The question is this. At which biaxial strain in the (010) plane does the minimum direct gap of Y2SiGeO7 (Cm) reach 4.311 eV, within 0.010 eV? We answer it with calculations using PBE in GPAW 26.7.0 with local orbitals. Runs can only be made at -1.5, -0.75, 0, +0.75 and +1.5 %.

The first run, at +1.5 %, gives 4.291 eV. The opening run, at one extreme of the settings, fell short of the target. Because of this, only settings on one side are left. We try +0.75 % next and obtain 4.340 eV. We have now tried +0.75 % and +1.5 %, which sit next to each other among the settings. Their results lie on either side of 4.311 eV, but neither is close enough. The best we can report is +1.5 %, with 4.291 eV. A straight line between the two points meets the target at roughly +1.19 %.